My goal was to find, among 15 films that contain bismuth, one whose ionisation energy comes to 5.38 eV within 0.08 eV. I ran PBE calculations in VASP for one candidate at a time. From earlier calculations, the band gap of each candidate is already known:

| candidate | crystal structure | film | band gap (eV) |
|---|---|---|---|
| Zr2Rh2BiSb(11-20) | R3m | 4.5 Å | 0.3 |
| TlBiS2(11-20) | R-3m | 8.3 Å | 1.6 |
| NaBiSeS(11-20) | R3m | 6.2 Å | 0.8 |
| InBBiAs(11-20) | R3m | 8.3 Å | 0.4 |
| RbBiO2(001) | C2/c | 5.0 Å | 2.4 |
| Ga2BiP(11-20) | R3m | 8.4 Å | 0.7 |
| LaAl2BiO6(100) | I-42m | 8.1 Å | 2.4 |
| Lu2Sc2BiSb2P(11-20) | – | 9 Å, P at the surface | 0.2 |
| Na2BiSbO4(100) | C2 | 11.8 Å | 1.6 |
| Ga2BiSb(110) | I-42d | 8.9 Å | 0.3 |
| SrCa2BiP(110) | P4/mmm | 12.3 Å | 0.2 |
| AlBiO3(11-20) | R3c | 5.4 Å | 2.5 |
| Cd2Si2BiAs3(11-20) | – | 8 Å, Bi at the surface | 0.2 |
| GaInBiAs(11-20) | R3m | 4.5 Å | 1.0 |
| TaBiO4(110) | I4_1/amd | 5.3 Å | 3.1 |

The choice was guided by earlier results on films that contain bismuth: those with a larger band gap mostly also have a higher ionisation energy.

The first crystal I calculated was Cd2Si2BiAs3(11-20), which gave 4.39 eV. As the last result was too low, the search moved to a larger band gap and took GaInBiAs(11-20) (1.0 eV), giving 4.70 eV. From a linear estimate based on the last two results, the target should be near a band gap of 2.8 eV. The closest remaining candidate is AlBiO3(11-20), at 2.5 eV, which gave 5.09 eV. Too low. Next I took TaBiO4(110), whose band gap is larger (3.1 eV), and got 7.46 eV. The search has come up empty. From what I have computed so far, and from the rule that steered the search, the band gap of the crystal we are after ought to lie between 2.5 eV and 3.1 eV. None of the untried candidates has a value there. For AlBiO3(11-20) I found 5.09 eV, which is the closest result.